## Screening of point defects in crystals that contain oxygen for a target change in volume per atom

This section searches 10 point defects in crystals that contain oxygen for one with a change in volume per atom of -0.5 % to within 0.1 %, calculating the change in volume per atom of each candidate in turn with PBE in VASP 6.6.1. Table: distance to the site's neighbours of the candidates, from earlier calculations.

| candidate | crystal structure | defect | mean distance to neighbours (Å) |
|---|---|---|---|
| MgAlGaO4 | R3m | Ge-doped, cell of 28 atoms | 2.19 |
| ScCuSO | Pmm2 | 12.5% Zn | 2.17 |
| PbO2 | P4_2/mnm | F-doped, cell of 24 atoms | 2.38 |
| MgTa2O6 | P4_2/mnm | Mo-doped, cell of 36 atoms | 1.99 |
| Zr3O | R-3c | P-doped, cell of 32 atoms | 2.48 |
| ZrSiO4 | I4_1/a | 12.5% In | 2.29 |
| ZnCdO2 | P3m1 | 5.56% N | 2.07 |
| Li2ZrWO6 | R3 | 16.7% N | 2.23 |
| SrTi2PbO6 | P4mm | 25% Bi | 2.19 |
| Mg2ZnCdO4 | Pm | Cu-doped, cell of 32 atoms | 2.01 |

Among point defects in crystals that contain oxygen, a larger distance to the site's neighbours mostly goes with a larger change in volume per atom, according to earlier results. The choice of the next candidate follows this trend.

Run 1: ZnCdO2 with 5.56% N, change in volume per atom -0.1 %. Too high. Moving to a smaller distance to the site's neighbours, Cu-doped Mg2ZnCdO4 (2.01 Å) is calculated next and gives -0.3 %. The value is above the target. The next candidate, Mo-doped MgTa2O6, has a smaller distance to the site's neighbours (1.99 Å) and gives -0.5 %. This is within the tolerance of the target, so this crystal is the one sought.